Selecting a crystal from crystals that contain tellurium by its effective hole mass

Using AM05 in VASP 6.6.1, I calculate the effective hole mass of 9 crystals that contain tellurium one at a time until one reaches 0.237 mₑ within 0.010 mₑ.

The table gives the minimum direct gap of each candidate, taken from earlier calculations.

```
candidate    structure  minimum direct gap (eV)
BeTe       zinc blende                      3.6
Mg4TeSe2S           Pm                      1.9
MgTe       zinc blende                      2.4
ZnTe          wurtzite                      1.3
Zn3Te2Se          P3m1                      0.6
CdTe       zinc blende                      0.7
Zn3Te2S           C222                      1.1
ZnTe            P6_422                      0.4
Ge3TeSeS          P3m1                      0.4
```

In earlier results for crystals that contain tellurium, the effective hole mass was mostly larger when the minimum direct gap was larger. This guides the search. The first candidate is CdTe, with an effective hole mass of 0.145 mₑ. The result is below the target. Next is ZnTe (wurtzite), with a larger minimum direct gap of 1.3 eV, which gives 0.231 mₑ. This crystal meets the target, and I end the search.